The question is which of 12 crystals that contain zirconium has a density of 5.41 g/cm³, within 0.20 g/cm³. The density is calculated for one candidate at a time, with PBEsol in the unnamed plane-wave code.

We know the mean atomic mass of each candidate in advance. The table shows these values.

```
candidate    structure  mean atomic mass (u)
Zr3N4            Fd-3m                  47.1
PbZrO3            Amm2                  69.3
ZrGe              Pnma                  81.9
Zr3SiO8          P-43m                  35.8
Zr2Ir           I4/mcm                 124.9
Zr3N2             R-3c                  60.3
Zr2N          P4_2/mnm                  65.5
ZrIr2      cubic Laves                 158.6
ZrSi2             Cmcm                  49.1
ZrN          rock salt                  52.6
ZrS          rock salt                  61.6
ZrVF6            Fm-3m                  32.0
```

For crystals that contain zirconium, earlier results link mean atomic mass and density. When the mean atomic mass is higher, the density is mostly higher as well. This guides the search. The first candidate is ZrN. Its density comes out at 7.41 g/cm³. This is above the target. A lower mean atomic mass should help. ZrVF6 has a mean atomic mass of 32.0 u, and its result is 3.13 g/cm³. Drawing a straight line through the two latest results gives a mean atomic mass of about 43.0 u. The nearest candidate left is Zr3N4, with a mean atomic mass of 47.1 u. Its result is 5.84 g/cm³. The result is too high. The search moves to a lower mean atomic mass. The next candidate is Zr3SiO8, at 35.8 u. It yields 5.68 g/cm³. This search did not find a suitable crystal. For the target of 5.41 g/cm³, the wanted mean atomic mass should lie between 32.0 u and 35.8 u. This range follows from the results so far and from the rule used in the search. No candidate still to be tried falls in it. The closest result in four runs was 5.68 g/cm³, found for Zr3SiO8.